### The pressure needed for a target c-axis Drude plasma energy in WSi2 (I4/mmm)

For WSi2 (I4/mmm) we search for the pressure that gives a c-axis Drude plasma energy of 3.159 eV within 0.007 eV. Each run is a PBEsol calculation in Quantum ESPRESSO. Calculations can be done at 0, 2, 4 and 6 GPa, and at no other setting.

At 6 GPa the result is 3.173 eV. The first run sat at one end of the available range and came out too high, so only settings on one side remain. The next run uses 2 GPa and gives 3.100 eV.

With the target bracketed by the runs at 2 GPa and 6 GPa, 4 GPa is the natural next choice. It gives 3.136 eV. The search ends without a match. The target of 3.159 eV lies between the results for 4 GPa and 6 GPa, which are neighbouring settings, but neither result is within the tolerance. The closer one is 6 GPa, with 3.173 eV. A straight line between the two results reaches the target at about 5.2 GPa.